### Search among crystals that contain oxygen for a given Young's modulus

Which of 10 crystals that contain oxygen has a Young's modulus of 58.4 GPa, within 9.0 GPa? Candidates are calculated one after another with vdW-DF-cx, run in SIESTA. Known formation energy of the candidates, from previous calculations:

```
candidate,formation energy (eV/atom)
BaNb2PbO6 (Fm-3m),-2.714
TiO2 (fluorite),-3.110
LiBiSO (P4/nmm),-1.259
BaSrHfTiO6 (F-43m),-3.661
W2MoO9 (Cmmm),-2.126
GeSnO2 (P4mm),-1.280
BaSrNb2O6 (Fm-3m),-3.175
GePbO2 (P4mm),-1.248
KLaSn2O6 (P4/mmm),-2.356
Pb4Bi2O (I4/mmm),-0.271
```

Among crystals that contain oxygen, a higher formation energy has mostly gone with a lower Young's modulus in earlier results. The choice is guided by this.

A first calculation, for LiBiSO, gives 103.3 GPa.

To bring the result down, Pb4Bi2O is calculated next, with a higher formation energy of -0.271 eV/atom. It gives 31.2 GPa.

To bring the result up, GePbO2 is calculated next, with a lower formation energy of -1.248 eV/atom. It gives 56.6 GPa.

The crystal sought has been found.